Using VASP 6.6.1 with PBEsol, runs at several settings were made to find the pressure at which the volume per atom of Ni2AsP (C2/m) is 12.834 Å³, within 0.030 Å³. Only the settings 0, 2, 4, 6 and 8 GPa were available for the runs.

Starting at 0 GPa, the calculation returns 12.993 Å³.

It is known that pressure lowers the volume per atom. As the current value was too high, this pointed towards 4 GPa, and that run returned 12.699 Å³.

A straight line through the last two runs reaches the target at about 2.2 GPa, so the next run was made at the nearest available setting, 2 GPa, which gives 12.841 Å³.

Since this result lies within the tolerance, the search was complete after three runs.